# ZrHf2S6 (single layer): band gap controlled by biaxial strain in its plane

The target is a band gap of 1.019 eV for ZrHf2S6 (single layer), to within 0.020 eV. The setting varied is biaxial strain in its plane, and each run uses PBEsol in GPAW 26.7.0. Calculations are available only at the following settings: -0.75, 0, +0.75 and +1.5 %.

The first run, at 0 %, gives 1.055 eV. The result exceeds the target. To find the direction, a second run follows at +0.75 % and yields 1.147 eV. Going the other way, to -0.75 %, gives 0.958 eV. Settings -0.75 % and 0 % sit next to each other, and their results enclose 1.019 eV without either falling within the tolerance. Closest is 0 %, giving 1.055 eV. A linear estimate puts the target at about -0.28 %.

Listed in order of execution, the runs are as follows.

| strain (%) | band gap (eV) |
|---|---|
| 0 | 1.055 |
| 0.75 | 1.147 |
| -0.75 | 0.958 |